# Exercise: setting the band gap of PtTeSe (single layer) by changing the share of Se replaced by S

We want to know at which share of Se replaced by S the band gap of PtTeSe (single layer) comes to 0.937 eV, allowing 0.008 eV either way. PBEsol calculations in VASP 6.6.1 will tell us. You can only run the calculation at the following settings: 0, 25, 50, 75 and 100 %.

At 50 %, the first calculation gives 0.954 eV. Too high so far. Since one run says nothing about the direction, we add a run at 25 %. It gives 0.989 eV. This step took us further from the target, so we go to the other side, to 75 %, and get 0.914 eV. None of the available settings works. The results for the neighbouring settings 50 % and 75 % lie on either side of 0.937 eV, each outside the tolerance. The best we can offer is 50 %, at 0.954 eV. A straight line between the two results gives about 61 % for the target.